# Tuning the band gap of Cd4Te3Se (P3m1) by biaxial strain in the (0001) plane

Aim: the biaxial strain in the (0001) plane that brings the band gap of Cd4Te3Se (P3m1) to 0.341 eV, within 0.004 eV. Method: PW91 in GPAW. All structures used here had first been relaxed with r2SCAN. I can run the calculations only at the following settings: -2, -1, 0, +1 and +2 %.

I begin with a run at 0 % and obtain 0.332 eV.

The value is below the target, and one run does not show the direction. A second run at +1 % gives 0.352 eV.

The search ends without a match. Neighbouring settings 0 % and +1 % bracket the target of 0.341 eV, yet both results stay outside the tolerance. I record 0 % as the closest, with 0.332 eV, and note that linear interpolation puts the target at about +0.5 %.